For In2TeSe (R3m), the pressure was sought at which the lattice parameter a equals 4.047 Å, within 0.010 Å. The answer was obtained from PBE+D3(BJ) calculations in Quantum ESPRESSO 7.5. No runs can be made at settings other than 0, 2, 4 and 8 GPa.

The first run, at 0 GPa, gave 4.179 Å. So far the value is too high. The next setting, 4 GPa, was picked on the side indicated by the fact that pressure usually shortens the lattice parameters, and it gave 4.045 Å. This agrees with the target of 4.047 Å within the tolerance. In total, two runs were made. An interpolation between the runs places exactly 4.047 Å at about 3.94 GPa.